Our question concerns Zn4TeSe3 (Cm): what share of Zn replaced by Mg brings its lattice parameter c to 8.123 Å, give or take 0.010 Å? To find out, we run PET-OMat-S+D3(BJ) calculations in UPET. You are limited to the settings 0, 37.5, 62.5, 75 and 100 %, and no runs can be made at values in between.

We begin with a run at 37.5 %, which gives 7.969 Å.

This is too low, and from a single run we cannot tell which way to go, so we make a second run at 0 %. It gives 7.834 Å.

If we draw a straight line through the two most recent results, it meets the target near 80 %. We therefore run at 75 %, the closest setting we can use, and get 8.053 Å.

The linear estimate based on the last two runs is about 99 %. Since 100 % is the nearest setting we have, we run there and find 8.123 Å.

That meets the target of 8.123 Å: at 100 % the value is 8.123 Å, and the search ends after four runs.